The search determines the biaxial strain in the (11-20) plane at which the mean nearest-neighbour distance of Si2C3 (R3m) reaches 1.725 Å to within 0.002 Å, using MACE-MPA-0 calculations in MACE. The runs are restricted to -3, -2, -1 and 0 %.

The first run, at 0 %, gives 1.738 Å. It is known that stretching a crystal usually moves its atoms apart. As the value obtained so far is too high, -2 % is chosen next and yields 1.711 Å. By a straight line through the two latest runs, the target lies at about -1.0 %, so -1 % is next, giving 1.724 Å. The result matches the target of 1.725 Å within the tolerance, so the search ends after three runs.